At which number of layers does the minimum direct gap of ZrS2 (CdI2 type) reach 1.520 eV, within 0.008 eV? To answer this, calculations with PBE+D3(BJ) in GPAW are run at several settings. The settings available for the runs are limited to 1, 2, 3 and 5 layers.

The first run, at 2 layers, gives 1.639 eV. So far the value is above the target. To learn which way to go, we make a second run at 5 layers, and it returns 1.515 eV. Since this is within the tolerance, no further runs are needed, and the search ends after two runs.